## The strain normal to the plane of Si2Sn (I-4m2) versus the biaxial strain in the (110) plane, and where it meets the target

Which biaxial strain in the (110) plane brings the strain normal to the plane of Si2Sn (I-4m2) to 1.434 %, give or take 0.100 %? The calculations below, done with PBEsol in VASP 6.6.1, settle it. The available runs are at -1.6, -0.8, +0.8 and +1.6 %, and computing at any other setting was not possible.

At +0.8 %, the first calculation comes out at -0.694 %. The value so far is too low. Since a crystal that is stretched in a plane usually gets thinner across it, the next setting to try is -0.8 %, which gave 0.691 %. From a linear estimate through the last two runs, the target should be near -1.66 %. The closest available setting, -1.6 %, gives 1.397 %. That matches 1.434 % within tolerance, so the search is done.